# Finding the share of Zn replaced by Hg at which ZnSe (zinc blende) reaches a given longitudinal speed of sound

In this exercise we look for the share of Zn replaced by Hg at which ZnSe (zinc blende) has a longitudinal speed of sound of 3.31 km/s, within 0.06 km/s. The calculations are done with PBEsol in VASP. Only the settings 0, 25, 50, 75 and 100 % are open to calculation, so the search proceeds over this list alone.

Starting at 0 %, we find 4.42 km/s. The first run sat at the very edge of the available settings, and its value came out too high. That leaves only one direction in which to move, so the next run uses 25 %. The result is 3.87 km/s. A straight line through the last two runs reaches the target at about 50 %. The nearest available setting is 50 %, and it gives 3.48 km/s. Since the last step helped but fell short, we go on to 100 %, which gives 2.97 km/s. A linear estimate from the last two points puts the target at roughly 67 %, so the next run is at 75 %, the nearest setting we can use. It yields 3.20 km/s. The search therefore ends without a setting that satisfies the tolerance. Between the neighbouring settings 50 % and 75 % the result passes through the target of 3.31 km/s, but neither run lands close enough to it. The best we can offer is 75 %, with 3.20 km/s. Interpolating linearly between the two results, we would expect to reach the target at about 65 %.

The runs discussed so far are gathered here, listed in the order in which they were performed.

| share replaced (%) | longitudinal speed of sound (km/s) |
|---|---|
| 0 | 4.42 |
| 25 | 3.87 |
| 50 | 3.48 |
| 100 | 2.97 |
| 75 | 3.20 |